## Screening crystals of space group P-1 by their density

Calculations with PBE in the unnamed code are used to identify which of 10 crystals of space group P-1 reaches a density of 6.937 g/cm³, within 0.300 g/cm³, by taking the candidates one at a time.

We already have the mean atomic mass for all candidates, and it is listed below.

| candidate | mean atomic mass (u) |
|---|---|
| Pb | 207.20 |
| YPtC2N2 | 56.00 |
| C2N | 12.68 |
| Zr3O8 | 36.51 |
| In | 114.82 |
| Hg3H | 150.69 |
| MgO | 20.15 |
| Na3AlO3 | 20.56 |
| Ca | 40.08 |
| BF | 14.90 |

The choice of candidates is guided by what earlier results show for crystals of space group P-1, namely that those with a higher mean atomic mass mostly have a higher density. Our first calculation is for Na3AlO3, and it returns a density of 2.435 g/cm³. That result is too low, so a crystal with a higher mean atomic mass comes next: In, whose mean atomic mass is 114.82 u. It gives 6.947 g/cm³. This is within the tolerance around the target of 6.937 g/cm³, so the crystal sought has been found.